Which of 8 crystals of space group Cmmm reaches a density of 5.2 g/cm³, to within 0.2 g/cm³? Candidates are calculated in turn with LDA in Quantum ESPRESSO. Each candidate comes with a known mean atomic mass, listed here.

| candidate | mean atomic mass (u) |
|---|---|
| Al2Co | 38 |
| HfSi | 103 |
| Mn2FePt3 | 125 |
| HfSnO4 | 60 |
| TaNbO4 | 56 |
| TiSiO4 | 23 |
| SrCaCu4Si4 | 49 |
| NbMo3 | 95 |

Within crystals of space group Cmmm, those with a higher mean atomic mass have mostly shown a higher density in earlier results, and the selection follows this rule.

HfSi comes first and gives 10.3 g/cm³. Since the result exceeds the target, the next choice is HfSnO4, whose mean atomic mass of 60 u is lower. It yields 8.3 g/cm³. With the result above the target, the search moves to a lower mean atomic mass and takes Al2Co (38 u), which gives 5.1 g/cm³. With this result the crystal sought is found, and no further candidates are examined.